Aim: find the biaxial strain in the (10-10) plane at which Al2SbAs (R3m) has a minimum direct gap of 1.60 eV, within 0.02 eV. Calculations with PBE0@PBE in GPAW 26.7.0. The crystal structures were relaxed beforehand with PBEsol. The calculations can be done at 0, +0.8, +1.6 and +2.4 % and at no other settings.

At 0 % the first run gives 1.71 eV. The starting setting was the end of the available range, and its value was too high. The search can move in one direction only. Next: +1.6 %, giving 1.50 eV. A linear estimate gives about +0.84 %. Run at +0.8 %, nearest possible: 1.61 eV. That meets the target 1.60 eV within tolerance. Search stopped after three runs.